Sought among 10 films that contain calcium: an ionisation energy of 3.9 eV, within 0.1 eV. Candidates are calculated one at a time with PBEsol in GPAW. The mean nearest-neighbour distance of the candidates, from earlier calculations:

| candidate | crystal structure | film | mean nearest-neighbour distance (Å) |
|---|---|---|---|
| CaZn2Sb2(11-20) | P-3m1 | 4.4 Å | 2.718 |
| BaCa2S3(11-20) | P-3m1 | 6.2 Å | 2.824 |
| CaMgTe2(11-20) | P3m1 | 7.1 Å | 2.808 |
| CaSO4(001) | Cmcm | 10.5 Å | 1.626 |
| CaMoO4(001) | I4_1/a | 11.3 Å | 1.867 |
| Ca4SiGe(101) | P4/mmm | 8.2 Å | 3.070 |
| Ca2SnO4(010) | Pbam | 14.5 Å | 2.132 |
| CaGaAgSb2(11-20) | P3m1 | 4.5 Å | 2.738 |
| Rb2CaHfSe4(010) | C2/m | 8.1 Å | 2.795 |
| CaTe(110) | rock salt | 6.7 Å | 3.097 |

The search is guided by earlier results for films that contain calcium: where the mean nearest-neighbour distance is larger, the ionisation energy is mostly lower.

Starting with Ca4SiGe(101): ionisation energy 2.9 eV. Since the result falls short, the next pick has a smaller mean nearest-neighbour distance: CaZn2Sb2(11-20) at 2.718 Å, yielding 4.6 eV. By a straight line through the last two results, the target lies near a mean nearest-neighbour distance of 2.863 Å. BaCa2S3(11-20), at 2.824 Å, comes nearest and gives 3.9 eV. Match found after three runs: this crystal meets 3.9 eV within tolerance.